## Which biaxial strain in the (0001) plane gives TiAsCl (P3m1) the required band gap

We search for the biaxial strain in the (0001) plane that brings the band gap of TiAsCl (P3m1) to 1.986 eV within 0.020 eV, using PBEsol0 in PySCF 2.15.1. A prior PBE+D3(BJ) relaxation fixes the structures used here. The available runs cover -1, -0.5, 0, +0.5 and +1 % and no settings in between.

Starting at 0 %, the result is 1.833 eV. Too low. Since one point does not fix the direction, a second run at +1 % follows and yields 1.987 eV. This lies within the tolerance around the target of 1.986 eV, so the search stops after two runs. Interpolating between the runs, exactly 1.986 eV would occur at about +0.994 %.